For Ba2TiSnO6 (P4/mmm), the aim is an in-plane stress of 7.954 GPa, within 1.000 GPa. The biaxial strain in the (110) plane is varied, and each setting is calculated with PET-OMAD-S in UPET. Calculations are available only at -3, -1.5, +1.5 and +3 %.

The search begins at -1.5 %, which yields -5.048 GPa. So far the value is too low. The relevant fact is that more stretching needs more tensile stress. Accordingly, +1.5 % is tried next. Its result is 4.355 GPa. A linear estimate from the last two results points to about +2.6 %. The closest setting that can be used is +3 %. It yields 8.056 GPa. The target of 7.954 GPa is thus met within the tolerance. The search ends after three runs.